At what pressure does Sr2Hf2TeO5 (I422) have a lattice parameter a of 5.753 Å, within 0.005 Å? This is determined by calculation, using PBEsol in VASP 6.6.1. Calculations can only be run at the following settings: 0, 2, 4 and 6 GPa.

At 6 GPa the result is 5.724 Å.

With the current result too low, the search moves to 4 GPa, because pressure usually shortens the lattice parameters. The new value is 5.753 Å. The value falls within tolerance, which concludes the search after two runs.